Calculations with MEAM, performed in LAMMPS, are used to determine the pressure at which the lattice parameter a of MnNi (CsCl type) equals 2.845 Å to within 0.006 Å. Within this study, a crystal can be evaluated at 0, 5, 10 and 15 GPa only.

The initial setting is 10 GPa. This gives 2.805 Å. The result up to this point is too low. Given that pressure usually shortens the lattice parameters, the setting 5 GPa is examined next. It gives 2.830 Å.

A linear estimate from the two latest runs gives approximately 2.0 GPa. The nearest available setting is 0 GPa, where the result is 2.859 Å. The search ends without a setting that satisfies the tolerance. Between the neighbouring settings 0 GPa and 5 GPa the result passes the target of 2.845 Å, but neither is close enough. The best available is 0 GPa, at 2.859 Å. Linear interpolation places the target at about 2.4 GPa.

The following table summarises all runs in the sequence in which they were performed.

| pressure (GPa) | a (Å) |
|---|---|
| 10 | 2.805 |
| 5 | 2.830 |
| 0 | 2.859 |